This memo tracks a search: for ZnCdO2 (P3m1), what share of Cd replaced by Mg brings the lattice parameter c to 5.349 Å within 0.020 Å? Each run uses SevenNet-0 in SevenNet 0.13.0. Keep in mind that the calculations can only be done at 0, 33.3, 66.7 and 100 %.

Starting point: 0 %, which gives 5.680 Å.

Too high at the very first setting, which was already at the edge of the range. So the search can only continue on one side, and 33.3 % is the next stop. It returns 5.495 Å.

From the last two runs, a linear estimate lands at about 60 %. The closest setting we can use is 66.7 %. Result: 5.336 Å.

That is inside the tolerance, so the search stops here after three runs.